The aim here is to find the biaxial strain in the (001) plane at which the strain normal to the plane of Si5Sn2Pb (Cmm2) equals −1.6 % to within 0.2 %. The calculations use r2SCAN as implemented in VASP 6.6.1. Calculations are available only at -2, -1, +1 and +2 %.

The search starts at −1 %, where the result is 0.8 %. So far the value is too high. It is known that a crystal that is stretched in a plane usually gets thinner across it. The next run accordingly used +2 % and obtained −1.7 %. This lies within the tolerance, and the search ends after two runs. Interpolation between the runs places the exact value of −1.6 % at about +1.88 %.